## The ionisation energy of films that contain nitrogen: selecting a candidate with a desired value

The search covers 16 films that contain nitrogen, of which one with an ionisation energy of 5.621 eV, to within 0.100 eV, is required. Each candidate is calculated individually with PBE in CP2K 2026.2. These calculations start from structures that had already been relaxed with PBEsol. Previous calculations supply the following values of the band gap for the candidates.

```json
[
  {"candidate": "ScAlN2(110)", "crystal structure": "P4/mmm", "film": "8.6 Å", "band gap (eV)": 1.361},
  {"candidate": "Sc2AlIn2N5(100)", "crystal structure": "–", "film": "9 Å, Al at the surface", "band gap (eV)": 0.232},
  {"candidate": "LiMgN(001)", "crystal structure": "Pnma", "film": "12.5 Å", "band gap (eV)": 0.500},
  {"candidate": "Sc3Al2N5(100)", "crystal structure": "C2/m", "film": "13.3 Å", "band gap (eV)": 0.316},
  {"candidate": "ScInPN(11-20)", "crystal structure": "R3m", "film": "3.8 Å", "band gap (eV)": 1.923},
  {"candidate": "Sc2GaN3(10-10)", "crystal structure": "P-3m1", "film": "10.8 Å", "band gap (eV)": 1.087},
  {"candidate": "YAl2N3(110)", "crystal structure": "Cmc2_1", "film": "5.0 Å", "band gap (eV)": 1.780},
  {"candidate": "TiSiN2O(010)", "crystal structure": "Cc", "film": "11.6 Å", "band gap (eV)": 1.842},
  {"candidate": "Al2GaInN4(11-20)", "crystal structure": "P3m1", "film": "4.8 Å", "band gap (eV)": 1.116},
  {"candidate": "InN(11-20)", "crystal structure": "wurtzite", "film": "3.5 Å", "band gap (eV)": 1.129},
  {"candidate": "YSc2In2N5(010)", "crystal structure": "Immm", "film": "4.7 Å", "band gap (eV)": 1.000},
  {"candidate": "Y3AlN4(11-20)", "crystal structure": "R-3m", "film": "5.0 Å", "band gap (eV)": 0.256},
  {"candidate": "ScN(001)", "crystal structure": "rock salt", "film": "4.5 Å", "band gap (eV)": 0.471},
  {"candidate": "GaN(10-10)", "crystal structure": "wurtzite", "film": "5.5 Å", "band gap (eV)": 1.934},
  {"candidate": "ScAl2InN4(11-20)", "crystal structure": "P3m1", "film": "6.6 Å", "band gap (eV)": 1.567},
  {"candidate": "Sr3GaN3(0001)", "crystal structure": "P6_3/m", "film": "8.1 Å", "band gap (eV)": 0.747}
]
```

Previous results for films that contain nitrogen indicate that the ionisation energy is mostly higher where the band gap is larger. This relation informs the selection.

The first candidate is Sr3GaN3(0001), for which the ionisation energy comes out as 3.395 eV. This result is too low, so a crystal with a larger band gap is taken next: GaN(10-10), with a band gap of 1.934 eV. It gives 5.720 eV. With this value, the crystal meets the target of 5.621 eV and the search is complete after two runs.